We seek, among 12 crystals that contain phosphorus, one whose band gap is 1.4 eV within 0.1 eV, calculating the band gap of one candidate at a time with PW91 in PySCF 2.15.1. All structures were first relaxed with PBEsol. The table gives the known mean atomic mass of each candidate.

| candidate | structure | mean atomic mass (u) |
|---|---|---|
| GaAlP2 | P-4m2 | 39.7 |
| AlP | zinc blende | 29.0 |
| GaP | wurtzite | 50.3 |
| YbGeP2 | P3m1 | 76.9 |
| AlIn3P4 | P-43m | 61.9 |
| AlP | wurtzite | 29.0 |
| In3As2P | Imm2 | 87.5 |
| Al3InP4 | P-43m | 40.0 |
| WP2 | Cmc2_1 | 81.9 |
| Al4SbAs2P | Pmm2 | 51.3 |
| YGaP2 | P3m1 | 55.1 |
| SnP | I4mm | 74.8 |

The choice is guided by earlier results for crystals that contain phosphorus, in which those with a higher mean atomic mass mostly have a smaller band gap.

First, AlP (zinc blende). Result: 1.6 eV.

Above the target, so the choice moves to a higher mean atomic mass. Al3InP4 (40.0 u) gives 1.8 eV.

The result for Al3InP4 moved away from the target, against the rule of thumb. So mean atomic mass is not all that counts. The search continues. Since the last result is too high, the next candidate has a higher mean atomic mass: GaP, at 50.3 u, giving 1.4 eV.

The target is 1.4 eV, and this crystal meets it. Total: three runs.